For HfTiPb2O6 (Fm-3m), the aim was to find the strain along [110] under uniaxial stress at which the density came to 9.15 g/cm³, to within 0.01 g/cm³. This was done by calculations with SevenNet-0, using SevenNet. No settings other than -2.4, -1.2, 0, +1.2 and +2.4 % could be used for the runs.

The first run, at 0 %, gave 9.13 g/cm³.

Because stretching a crystal usually lowers its density, and the value up to this point was too low, -2.4 % was taken as the next setting. It yielded 9.19 g/cm³.

A linear estimate from the last two runs placed the target near -0.8 %. The run was made at the nearest available setting, -1.2 %, and gave 9.16 g/cm³.

It fell within the tolerance, so the search stopped at this point.